Finding the biaxial strain in the (001) plane that sets the net spin moment per atom of SrRuO3 (I4/mcm)

For SrRuO3 (I4/mcm), the biaxial strain in the (001) plane is changed until the net spin moment per atom is 0.29 μB, within 0.01 μB. All runs are done with PBEsol in VASP. Only the values 0, +0.75, +1.5 and +2.25 % can be sampled in the calculations.

The starting point is 0 %. It gives 0.32 μB. Run one used the outermost setting, and the value came out too high. The remaining settings are all on one side. The search moved to +0.75 %. This run gave 0.31 μB. A straight line through the last two runs reaches the target at about +2.25 %. The nearest available setting is +2.25 %, which gives 0.13 μB. The results at +0.75 % and +2.25 % bracket the target. A run at +1.5 %, between them, gives 0.29 μB. The result is within the tolerance, so the search stops. In total we made four runs.

Below is the full list of runs, in the order in which they were made.

| strain (%) | net moment per atom (μB) |
|---|---|
| 0 | 0.32 |
| 0.75 | 0.31 |
| 2.25 | 0.13 |
| 1.5 | 0.29 |